# Biaxial strain in the (001) plane needed for a target mean nearest-neighbour distance in ZrHf2TiN4 (Pmm2)

Target: a mean nearest-neighbour distance of 2.234 Å for ZrHf2TiN4 (Pmm2), within 0.002 Å. Setting varied: biaxial strain in the (001) plane. Method: PBE in VASP. Values are available at -2, -1, 0, +1 and +2 %. Other settings have no entries.

We start at 0 %. This gives 2.226 Å. Because stretching a crystal usually moves its atoms apart, a value that is too low calls for a move to +2 %. The run with +2 % gives 2.238 Å.

A straight line through the last two runs reaches the target at about +1.3 %. The nearest available setting is +1 %. It gives 2.233 Å. This is within the tolerance. The search ends here.